A target formation energy among crystals that contain zirconium

We searched 11 crystals that contain zirconium for a formation energy of -3.358 eV/atom within 0.100 eV/atom, calculating one candidate at a time with PBEsol in VASP. The table lists the mean nearest-neighbour distance of each candidate, taken from earlier calculations.

\begin{tabular}{lr}
\hline
candidate & mean nearest-neighbour distance (Å) \\
\hline
ZrPCl (P-4m2) & 2.610 \\
PbZrO3 (R3m) & 2.105 \\
KYZr2O6 (P4/mmm) & 2.196 \\
ZrHf3O8 (P-1) & 2.070 \\
Zr2HfSiO8 (Pmmm) & 1.969 \\
Zr2NbCN2 (Immm) & 2.247 \\
ZrTi2O6 (Immm) & 2.066 \\
Zr2HfTiO8 (R-3m) & 2.126 \\
Sr2ZrHfO6 (Pmma) & 2.157 \\
ZrHfTiSiO8 (P2) & 1.879 \\
ZrMoSi (Pnma) & 2.585 \\
\hline
\end{tabular}

Following earlier results for crystals that contain zirconium, in which a larger mean nearest-neighbour distance mostly came with a higher formation energy, the choice is made accordingly. The search begins with ZrPCl, at -0.899 eV/atom. Above the target, hence ZrHf3O8 next, whose mean nearest-neighbour distance of 2.070 Å is smaller. Result: -3.658 eV/atom. A linear estimate from the last two results points to a mean nearest-neighbour distance near 2.129 Å, so we take Zr2HfTiO8 (2.126 Å), the nearest remaining, and get -3.380 eV/atom. The target, -3.358 eV/atom, is met within tolerance, so the search ends with this crystal after three runs.